We look for the biaxial strain in the (0001) plane that gives SiGe3 (P3m1) a mean nearest-neighbour distance of 2.441 Å, within 0.002 Å, using PBEsol calculations in VASP. You may choose from -1.5, 0, +1.5 and +3 %, and no other settings are possible.

A first calculation at +1.5 % yields 2.432 Å. So far the result is too low, and it is known that stretching a crystal usually moves its atoms apart. The search therefore continues with +3 % and obtains 2.440 Å. This result lies within the tolerance, and the search ends here.